### GaSe (P6_3mc): choosing the strain along [11-20] under uniaxial stress to reach a target band gap

For GaSe (P6_3mc), we search for the strain along [11-20] under uniaxial stress that brings the band gap to 0.72 eV within 0.01 eV. Each run is an LDA calculation in GPAW with local orbitals. The crystal structures had been relaxed with r2SCAN+D3(BJ) before these calculations. For this question the available settings are -0.5, 0, +0.5 and +1 %. Intermediate values cannot be run.

A first run at +1 % yields 0.63 eV. Since the first run, at the very edge of the range, fell short of the target, the search could only move one way. The run at +0.5 % followed and returned 0.68 eV. From the last two runs, a linear estimate gives about +0.10 %. At 0 %, the nearest available setting, the result is 0.72 eV. This meets the target of 0.72 eV within the tolerance, so no further runs are needed.